We want to find, among 12 crystals of space group P-1, a crystal whose band gap is 0.75 eV, allowing 0.10 eV. The band gap is calculated for one candidate after another with LDA in SIESTA.

The following table lists the mean nearest-neighbour distance for each candidate, taken from earlier calculations.

\begin{tabular}{lr}
\hline
candidate & mean nearest-neighbour distance (Å) \\
\hline
Zr2HfTiO8 & 2.00 \\
ZnSn3O4 & 2.09 \\
HfSi2GeO8 & 1.80 \\
ZrHf2PtS8 & 2.46 \\
TaNbW2Si8 & 2.62 \\
Hf2SiGeO8 & 1.85 \\
Pb2SeS & 2.97 \\
MnReS4 & 2.27 \\
MoTe4Br & 2.77 \\
Y2Sc4AlInN8 & 2.20 \\
HfSiGePbO8 & 1.86 \\
MgZnBr3Cl & 2.55 \\
\hline
\end{tabular}

We are guided by earlier results for crystals of space group P-1, in which those with a larger mean nearest-neighbour distance mostly show a smaller band gap.

The first candidate is MnReS4, and its band gap comes out as 0.59 eV.

We are below the target, so we move to a smaller mean nearest-neighbour distance and take Y2Sc4AlInN8 (2.20 Å). The result is 0.46 eV.

Y2Sc4AlInN8 did not behave as the rule of thumb predicts, since its result moved away from the target. So the mean nearest-neighbour distance is not everything, and we continue. Since the value is too low, we pick a candidate with a smaller mean nearest-neighbour distance. That is ZnSn3O4, at 2.09 Å, which yields 0.78 eV.

That matches the target of 0.75 eV, so this crystal is the one sought.